## How the strain along [100] under uniaxial stress can bring ZrTiO4 (Pmn2_1) to a wanted minimum direct gap

In this section I look for the strain along [100] under uniaxial stress that brings the minimum direct gap of ZrTiO4 (Pmn2_1) to 3.281 eV, within 0.005 eV, with calculations done in Quantum ESPRESSO at the PBE level. Only the settings 0, +1, +2 and +3 % were available for the runs.

At +2 %, the first calculation gives 3.313 eV. The result is above the target, but with only one run it is not clear in which direction to change the setting, so I ran a second calculation at 0 %, giving 3.374 eV. A straight line through the last two runs reaches the target at about +3.0 %, so the next run was made at the nearest available setting, +3 %, which gives 3.284 eV. This value is sufficiently close to the target, and so no further runs were needed.